Screening crystals of space group C2/m that contain chlorine for a specified net spin moment per atom

Which of 10 crystals of space group C2/m that contain chlorine has a net spin moment per atom of 1.163 μB, within 0.050 μB? The net spin moment per atom is calculated with rVV10 in the unnamed plane-wave code, one candidate at a time. Earlier calculations provide the mean nearest-neighbour distance listed below for each candidate.

| candidate | mean nearest-neighbour distance (Å) |
|---|---|
| MgMnBr2Cl2 | 2.599 |
| MnZnCl4 | 2.513 |
| MoCl3 | 2.433 |
| CoCl2 | 2.451 |
| MnNiBr2Cl2 | 2.517 |
| MnFeCl4 | 2.508 |
| MnZnBr2Cl2 | 2.560 |
| CdNiCl4 | 2.480 |
| FeCl2 | 2.477 |
| MnCoBr2Cl2 | 2.544 |

Earlier results for crystals of space group C2/m that contain chlorine show that a larger mean nearest-neighbour distance mostly goes with a larger net spin moment per atom. This guides the choice of candidates.

The search starts with MnZnCl4, which gives 0.833 μB. The value lies below the target, so MnCoBr2Cl2 is chosen for its larger mean nearest-neighbour distance, 2.544 Å. It yields 1.324 μB. Following a linear estimate, the target should lie at a mean nearest-neighbour distance of about 2.534 Å. No remaining crystal is closer to this than MnNiBr2Cl2, at 2.517 Å. Its result is 1.167 μB. The result is within the tolerance. This crystal is the one sought, found after three runs.